**Screening crystals that contain indium for a target band gap**

This entry records a search among 13 crystals that contain indium for one with a band gap of 0.483 eV, within 0.100 eV. Candidates are calculated one after another with r2SCAN, using VASP. Each candidate's formation energy is already known from earlier work and is given in the table below.

```
candidate	structure	formation energy (eV/atom)
AlIn2N3	P-3m1	-0.33
Al3GaInP5	R3m	-0.60
GaIn3N4	R-3m	0.03
HfIn4Si2GeO14	Cm	-2.42
In5As4P	R3m	-0.38
AlIn2BSb4	Cm	0.08
Na2GaInS4	I-4	-1.11
ScAlIn2O6	Cm	-2.59
AlInAg2Te4	I-4	-0.41
InAgO	Cmme	-0.38
AlIn2Sb2As	I-4m2	-0.28
Sc5InN6	P4/mmm	-1.82
Al3Ga2InAs6	P1	-0.52
```

The choice is guided by earlier results for crystals that contain indium: in these, the band gap is mostly smaller where the formation energy is higher.

The first calculation, for Al3GaInP5, gives a band gap of 1.451 eV. Too high, so AlIn2BSb4 is chosen next for its higher formation energy of 0.08 eV/atom. Its result is 0.000 eV. A linear estimate from the last two results points to a formation energy of roughly -0.15 eV/atom. The closest remaining candidate is AlIn2Sb2As, at -0.28 eV/atom, which gives 0.456 eV. This crystal is therefore the one that was looked for, and no further candidates need checking.